To find where the volume per atom of Sr2TiSnO6 (I4/m) comes to 11.999 Å³, within 0.020 Å³, we vary the pressure and calculate each setting with LDA in SIESTA. Each candidate setting must come from this list: 0, 2, 4, 6 and 8 GPa.

A first calculation at 8 GPa yields 11.774 Å³. The value so far is too low. Since pressure lowers the volume per atom, the next run moves to 4 GPa, which gives 12.007 Å³. This result lies close enough to the target of 11.999 Å³, and the search ends after two runs.